Selecting among crystals that contain magnesium by formation energy

Using r2SCAN in VASP, the formation energy was computed candidate by candidate to find, among 12 crystals that contain magnesium, one at −0.84 eV/atom within 0.10 eV/atom.

Earlier calculations had provided the volume per atom for every candidate, as summarised in the following table.

| candidate | structure | volume per atom (Å³) |
|---|---|---|
| Mg2ZnCd2O5 | Cm | 13.5 |
| CaMg2PN | P4/mmm | 16.5 |
| Mg3Zn4CdO8 | Pm | 12.3 |
| MgTaVO6 | Cm | 11.7 |
| MgGeSnS3 | P3m1 | 20.8 |
| Mg3ZnSe4 | R-3m | 20.0 |
| K2CaMgF6 | Fm-3m | 14.7 |
| MgGeO3 | Cm | 10.7 |
| Mg3Zn4HgS8 | R3m | 21.4 |
| MgBeHg2Te4 | P3m1 | 31.9 |
| MgAg2SiTe4 | I-4 | 31.2 |
| MgZn2Hg2S5 | Imm2 | 22.5 |

Among crystals that contain magnesium, a larger volume per atom had mostly gone with a higher formation energy in earlier results, and this was used to select the next candidate.

1. First, −0.40 eV/atom was obtained for MgBeHg2Te4.
2. This result was too high, so a crystal with a smaller volume per atom was taken next: MgAg2SiTe4, with 31.2 Å³, gave −0.34 eV/atom.
3. The value for MgAg2SiTe4 did not follow the rule of thumb and lay further from the target. The volume per atom alone thus did not decide the outcome, and the search proceeded. As the result was too high, MgZn2Hg2S5 followed, with a smaller volume per atom of 22.5 Å³. It gave −0.79 eV/atom.

This crystal was accordingly the one sought, and no further candidates were examined after three runs.